Search among 8 crystals of two elements for a maximum zone-centre phonon frequency without LO shift of 288.8 cm⁻¹, within 5.0 cm⁻¹. Method: PBE+D3(BJ) in the unnamed code, one candidate per run.

Earlier calculations give the following values of mean nearest-neighbour distance for the candidates.

| candidate | structure | mean nearest-neighbour distance (Å) |
|---|---|---|
| TaF5 | I4/m | 1.9070 |
| TiSe2 | CdI2 type | 2.5404 |
| Mo4Te3 | R-3m | 2.6618 |
| InS | P6_3mc | 2.5335 |
| FeS | P4/nmm | 2.1557 |
| Na3Sb | P6_3/mmc | 3.0688 |
| InS | C2/m | 2.5527 |
| SiTe2 | CdI2 type | 2.7112 |

Guide for the choice: in earlier results on crystals of two elements, those with a larger mean nearest-neighbour distance mostly had a lower maximum zone-centre phonon frequency without LO shift. Candidate 1, FeS: maximum zone-centre phonon frequency without LO shift 417.1 cm⁻¹. Above target. InS (P6_3mc), whose mean nearest-neighbour distance is larger at 2.5335 Å, gives 288.2 cm⁻¹. This meets the target. Result: InS (P6_3mc), 288.2 cm⁻¹, after two runs.